**Picking one of the crystals of space group P3m1 by its longitudinal speed of sound**

Our question: which of 12 crystals of space group P3m1 has a longitudinal speed of sound of 5.79 km/s, within 0.20 km/s? We calculate the longitudinal speed of sound for one candidate at a time, with MACE-MPA-0 in MACE. The table below lists the volume per atom for each candidate. These values come from earlier calculations.

```
candidate     volume per atom (Å³)
Co5Ni2Si2Ge2                11.838
AlCoCu                      12.179
V3Al2MoN2                   11.857
Ti3Al2MoN2                  13.107
Mg3HgTe2S2                  29.362
HfTiMo2CN3                  10.660
HfV5CN5                      9.604
CoNiRuSi6                   13.817
TiNbN2                      12.424
InAuPdSn                    21.996
ZnCoTe2                     26.751
NiCuIr                      12.678
```

Among crystals of space group P3m1, a larger volume per atom mostly goes with a lower longitudinal speed of sound. This guides our choice. We start with AlCoCu. The result is 5.58 km/s. To bring the value up, the next candidate has a smaller volume per atom: Co5Ni2Si2Ge2 (11.838 Å³). The result is 5.77 km/s. We have found the crystal we were looking for. The search is over.